### GaAs (Pa-3): pressure required for a specified volume per atom

The task is to find the pressure at which the volume per atom of GaAs (Pa-3) reaches 19.77 Å³, within 0.06 Å³. Each run is a Tersoff calculation in LAMMPS. Calculations can be performed at 0, 1.5, 3 and 6 GPa only.

The initial run is made at 0 GPa and gives 20.49 Å³.

The current value is too high. Since pressure lowers the volume per atom, the next run uses 1.5 GPa, which gives 20.12 Å³.

From the last two runs, a linear estimate places the target at about 2.9 GPa. At 3 GPa, the nearest setting available, the result is 19.79 Å³.

This value is close enough to the target, and the search stops here.

Each run mentioned so far is listed below, ordered by the time it was made.

\begin{tabular}{lr}
\hline
pressure (GPa) & volume per atom (Å³) \\
\hline
0 & 20.49 \\
1.5 & 20.12 \\
3 & 19.79 \\
\hline
\end{tabular}